**A target bulk modulus among crystals of space group Imm2**

This search runs through 12 crystals of space group Imm2 one by one. It stops at a bulk modulus of 155 GPa, within 6 GPa. All calculations use MACE-MPA-0 in MACE 0.3.16. Each candidate has a mean nearest-neighbour distance from earlier calculations. These are listed below.

| candidate | mean nearest-neighbour distance (Å) |
|---|---|
| Al2CoNi | 2.47 |
| BaSrSn | 3.49 |
| FeNiRuSi6 | 2.35 |
| Ge3Sn4Pb3 | 2.75 |
| Zr3MoN2 | 2.18 |
| Si5Sn | 2.41 |
| Fe3CoNi3 | 2.49 |
| Al2In3P5 | 2.45 |
| CoNi2Si4Ge2 | 2.36 |
| Al3In2As4P | 2.48 |
| La2AlPtSi2 | 2.70 |
| Zn7SeS6 | 2.37 |

Among crystals of space group Imm2, a larger mean nearest-neighbour distance mostly goes with a lower bulk modulus. Earlier results show this. The choice of candidate follows it.

The opening candidate, Si5Sn, yields 80 GPa. That is too low. The next candidate has a smaller mean nearest-neighbour distance: Zr3MoN2, at 2.18 Å. It gives 172 GPa. Linear estimate for the mean nearest-neighbour distance: about 2.22 Å. Nearest remaining candidate: FeNiRuSi6, at 2.35 Å. Result: 155 GPa. This is the crystal sought. The search ends.